I wanted to find the pressure at which AlGaPN (R3m) has a minimum optical phonon frequency of 95.97 cm⁻¹ (tolerance 0.80 cm⁻¹), so I ran SIESTA 5.4.2 with PBEsol+D3(BJ) at several settings. Of all the settings, only 0, 2.5, 5 and 10 GPa are open to me for runs.

I started at 0 GPa and got 111.98 cm⁻¹. The value from my first run was too high, and that run had used the last setting available in that direction. That left one side only, so I tried 5 GPa and got 104.02 cm⁻¹. A straight line through the last two runs reaches the target at about 10.1 GPa. The nearest setting I could use was 10 GPa, and it gave 96.28 cm⁻¹. This is close enough to 95.97 cm⁻¹, and the search ended with that run.